Screening crystals of space group P6/mmm by density of states near the Fermi level

We searched 13 crystals of space group P6/mmm for a density of states near the Fermi level of 0.995 states/eV per atom within 0.040 states/eV per atom, running PBE in VASP on one candidate at a time. Structural relaxation had been done separately, with PBEsol.

The mean atomic mass was already known for each candidate and is listed below.

```json
[
  {"candidate": "LaAg2", "mean atomic mass (u)": 118},
  {"candidate": "HfB2", "mean atomic mass (u)": 67},
  {"candidate": "VB2", "mean atomic mass (u)": 24},
  {"candidate": "LaCu2", "mean atomic mass (u)": 89},
  {"candidate": "TiB2", "mean atomic mass (u)": 23},
  {"candidate": "YRu3Pb2", "mean atomic mass (u)": 134},
  {"candidate": "YIn2Ru3", "mean atomic mass (u)": 104},
  {"candidate": "YB2", "mean atomic mass (u)": 37},
  {"candidate": "TaB2", "mean atomic mass (u)": 68},
  {"candidate": "LaPd2", "mean atomic mass (u)": 117},
  {"candidate": "LaRu3Si2", "mean atomic mass (u)": 83},
  {"candidate": "LaRu3Pb2", "mean atomic mass (u)": 143},
  {"candidate": "ZrB2", "mean atomic mass (u)": 38}
]
```

In earlier results for crystals of space group P6/mmm, the density of states near the Fermi level was mostly higher when the mean atomic mass was higher. The candidates were chosen with this in mind.

The search began with HfB2, at 0.101 states/eV per atom. Since the result was too low, we chose LaRu3Pb2, with a higher mean atomic mass of 143 u. It gave 1.067 states/eV per atom. A straight line through the last two results put the target at a mean atomic mass of about 137 u. Of those left, YRu3Pb2 came nearest, at 134 u, and gave 1.019 states/eV per atom. It met the target of 0.995 states/eV per atom, so no further crystals were examined.